The aim is to find the biaxial strain in the (010) plane at which Ta2WMoC4 (Amm2) has a density of 12.814 g/cm³, to within 0.060 g/cm³. I use r2SCAN in the unnamed plane-wave code. The settings I can compute are limited to -3, -1.5, 0, +1.5 and +3 %.

At 0 %, the result is 13.104 g/cm³. Result so far: too high. It is known that stretching a crystal usually lowers its density, which points to +1.5 %. That run gives 12.784 g/cm³. The value is close enough to 12.814 g/cm³, so I end the search after two runs. Between the runs, an interpolation puts the exact value of 12.814 g/cm³ at about +1.36 %.